The pressure is sought at which Pt (fcc) has a volume per atom of 14.721 Å³, with a tolerance of 0.040 Å³. Calculations with PET-OMAD-S in UPET 0.3.1 decide the question. Only the settings 0, 5, 10 and 15 GPa can be computed.

The search begins at 0 GPa, where the value obtained is 14.997 Å³. Present result: too high. Relevant relation: pressure lowers the volume per atom. Next setting: 10 GPa. Result at 10 GPa: 14.492 Å³. A straight line through the two most recent runs puts the target at roughly 5.5 GPa. The next run uses 5 GPa, the closest possible setting, and yields 14.730 Å³. The result lies within the tolerance, so the search ends here.